For InP (zinc blende), the band gap should reach 1.13 eV, give or take 0.04 eV. The setting varied is the thickness of a film with (110) faces, and each run uses PBE in VASP. The crystal structures were relaxed with PBEsol before these calculations. Runs are available only at the following settings: 4.2, 8.3, 12.5 and 16.6 Å.

Starting at 16.6 Å, the calculation gives 1.04 eV. The search started at one end of the range of settings. That first value was too low, so the search has to head the other way. Trying 8.3 Å gives 1.33 eV. Since the target falls between the values at 8.3 Å and 16.6 Å, 12.5 Å is tried next. The result is 1.14 eV. This result is close enough to the target of 1.13 eV, and the search stops after three runs.

Here is the full list of runs, kept in the order in which they were made.

| thickness (Å) | band gap (eV) |
|---|---|
| 16.6 | 1.04 |
| 8.3 | 1.33 |
| 12.5 | 1.14 |